Goal: find the thickness of a film with (100) faces that brings the mean nearest-neighbour distance of GeO2 (rutile) to 1.8632 Å within 0.0020 Å, using LDA calculations in SIESTA. For this check, calculations are possible at 4.5, 6.7, 9 and 11.2 Å only, and I cannot add intermediate settings.

My first setting was 9 Å, which gives 1.8570 Å. This is below the target, but one run alone does not show the trend. The second run, at 4.5 Å, gives 1.8287 Å. The change went the wrong way, so the next setting is 11.2 Å, on the opposite side. It yields 1.8631 Å. That is within tolerance, so I stopped there.